**Determination of the share of Sc replaced by Ti at which ScRu (CsCl type) attains a target transverse speed of sound**

The share of Sc replaced by Ti at which the transverse speed of sound of ScRu (CsCl type) reaches 2.698 km/s, within 0.050 km/s, was sought by calculations at the PET-OMAD-S level with UPET. Runs are available at 0, 25, 50, 75 and 100 % only.

Initially, 100 % was used, and 3.429 km/s was obtained.

A value above the target was obtained in the first run, which used a setting at one end of the range. The search is therefore continued on the one remaining side, with 75 %. The result is 3.255 km/s.

The previous change proved too small. Proceeding in the same direction, a run at 50 % was carried out and yielded 2.960 km/s.

Drawing a straight line through the last two points yields about 28 % for the target. The next run was therefore performed at 25 %, giving 2.708 km/s.

This lies within the tolerance, and the search is ended.